# Dependence of the lattice parameter a of Ti3Co3Si2Ge (P-62m) on pressure

A target lattice parameter a of 6.009 Å, with a tolerance of 0.006 Å, is set for Ti3Co3Si2Ge (P-62m). The required pressure is located by calculations with SevenNet-l3i5 in SevenNet 0.13.0. Calculations can be carried out at 0, 3, 6 and 12 GPa and at no other settings.

The first run, at 3 GPa, gives 5.966 Å. Because pressure usually shortens the lattice parameters, and the value so far is too low, the search was moved to 0 GPa. A value of 6.006 Å was found. The target of 6.009 Å is thereby met within the tolerance. No further runs are needed.